**Sr2RuSnO6 (I4/m): setting the density by biaxial strain in the (100) plane**

Sought here is the biaxial strain in the (100) plane that gives Sr2RuSnO6 (I4/m) a density of 6.203 g/cm³ within 0.006 g/cm³. The values come from MACE-MPA-0 in MACE. Runs are possible only at -1, -0.5, 0, +0.5 and +1 %.

A first calculation at 0 % returns 6.159 g/cm³. The value so far is too low. Since stretching a crystal usually lowers its density, the next run moves to -1 %, which gives 6.223 g/cm³.

By a linear estimate, the target lies at about -0.69 %. Running at the nearest setting, -0.5 %, yields 6.191 g/cm³. Outcome: no setting qualifies. The target, 6.203 g/cm³, sits between the results for the adjacent settings -1 % and -0.5 %, and both miss the tolerance. Best is -0.5 %, at 6.191 g/cm³. A linear estimate places the target near -0.69 %.